# Matching a wanted band gap within a set of crystals of space group Cm that contain oxygen

Which of 9 crystals of space group Cm that contain oxygen has a band gap of 1.649 eV, within 0.100 eV? We calculate the band gap for one candidate at a time, with PBE in SIESTA. For each candidate, earlier calculations provide the formation energy. The following table collects them.

| candidate | formation energy (eV/atom) |
|---|---|
| BiSb3PClO4 | −0.846 |
| Zn6Al3GaO12 | −1.987 |
| Al2Ga2SiO8 | −2.412 |
| CdSiO3 | −1.715 |
| NaLiNbO2 | −1.705 |
| LaLu5Al2O12 | −3.491 |
| In2Cd3SiO8 | −1.483 |
| ZnCoO2 | −1.050 |
| Al3GaO6 | −2.729 |

Earlier results for crystals of space group Cm that contain oxygen show a pattern. Those with a higher formation energy mostly have a smaller band gap. We use this to choose the next candidate.

The search begins with ZnCoO2, which gives 0.000 eV. The result is too low. A crystal with a lower formation energy should help. We choose CdSiO3, at −1.715 eV/atom, and get 0.000 eV. Too low. We need a lower formation energy, so we take Al2Ga2SiO8 (−2.412 eV/atom). It gives 3.043 eV. The straight line through the last two results reaches the target at a formation energy of about −2.093 eV/atom, and Zn6Al3GaO12 (−1.987 eV/atom) is closest among those left. It gives 1.613 eV. With this crystal the search is complete.